At which pressure does PbTe (rock salt) reach a band gap of 0.78 eV, to within 0.01 eV? This is settled by PBE calculations run in CP2K. Only 0, 0.5, 1 and 2 GPa are available as settings for the runs.

Run 1, at 0 GPa, comes out at 0.80 eV.

With the starting run at the edge of the range and its value too high, all remaining candidates lie on one side. Result for 0.5 GPa: 0.78 eV. This meets the tolerance. Search finished.